Hydrogen-doped crystals screened for a given substitution energy

This search went through 12 hydrogen-doped crystals to find one with a substitution energy of 2.06 eV, within 0.20 eV, with the substitution energy obtained for each candidate in turn from r2SCAN calculations in the unnamed plane-wave code.

The table below gives the change in volume per atom for each candidate, taken from calculations made earlier.

```
candidate  crystal structure                     defect  change in volume (%)
In2Si2O7               Fd-3m  H-doped, cell of 44 atoms                −0.046
NaLiNb2O6                 R3  H-doped, cell of 40 atoms                −0.224
SrTiO3      cubic perovskite  H-doped, cell of 40 atoms                 0.179
MgAl2O4                 Cmcm  H-doped, cell of 70 atoms                 0.648
Zn4SiSnO8              F-43m  H-doped, cell of 56 atoms                 1.471
ThO2                fluorite  H-doped, cell of 24 atoms                 0.033
CsOs2O6                Fd-3m  H-doped, cell of 36 atoms                −0.383
ZrSiO4              I4_1/amd  H-doped, cell of 36 atoms                 0.914
LiTi2O4                 Imm2  H-doped, cell of 35 atoms                 0.193
CuO                 P4_2/mmc  H-doped, cell of 32 atoms                −1.298
MgF2                  rutile  H-doped, cell of 24 atoms                −0.247
Ca2SiO4               I4/mmm  H-doped, cell of 35 atoms                 1.065
```

The choice of the next candidate followed earlier results for hydrogen-doped crystals, in which a larger change in volume per atom was mostly accompanied by a higher substitution energy.

First, H-doped NaLiNb2O6 was calculated, giving a substitution energy of 4.87 eV.

Because the last result was too high, H-doped CuO, with a smaller change in volume per atom of −1.298 %, was calculated next and gave 2.07 eV.

That result matched 2.06 eV within the tolerance, so the search stopped after two runs.